Using PBEsol in VASP 6.6.1, the isotopically pure lattice thermal conductivity at 300 K of ScNiSb (half-Heusler) is calculated at several values of the biaxial strain in the (001) plane until it comes to 14.23 W/(m K), within 0.20 W/(m K). The calculations are limited to 0, +0.75, +1.5 and +2.25 %, and no other settings are possible.

The first run, at 0 %, gives 15.52 W/(m K).

Next run: +1.5 %, which gives 12.92 W/(m K). It was chosen because the first run used a setting at one end of the range and gave too high a value, so all remaining candidates lie on one side.

From the last two results, a straight line meets the target at roughly +0.74 %. The run at +0.75 %, the closest available, gives 14.18 W/(m K).

The result falls within the tolerance. No further runs are needed.